We look among 12 crystals of space group R3 for one with an effective electron mass of 1.2 mₑ, within 0.1 mₑ. Each candidate is calculated separately with AM05 in SIESTA. The table below lists the band gap for each candidate, taken from earlier calculations.

```
candidate,band gap (eV)
MgHfBi2O6,2.895
Li2ZrMoO6,3.081
YScAl2O6,4.375
Li2BiSbO6,1.336
NaLiTaNbO6,3.075
LuAl2InO6,2.680
Li2MoSnO6,2.091
Li2NbBiO6,1.209
NaLiTa2O6,3.256
ZnCdSn2O6,1.083
MgSnBi2O6,2.911
AlGa2InO6,2.418
```

Earlier results for crystals of space group R3 show that those with a larger band gap mostly have a larger effective electron mass. We use this to decide which candidate to try next. Our first candidate, MgHfBi2O6, gives 0.7 mₑ. With the value too low, the next choice is Li2ZrMoO6, which has a larger band gap of 3.081 eV and gives 2.7 mₑ. The value exceeds the target. Next is MgSnBi2O6, with a smaller band gap, namely 2.911 eV. The calculation gives 1.0 mₑ. The result is below target, so NaLiTaNbO6, with a larger band gap of 3.075 eV, is next. It gives 1.1 mₑ. After four runs, NaLiTaNbO6 gives 1.1 mₑ and meets the target, so we stop.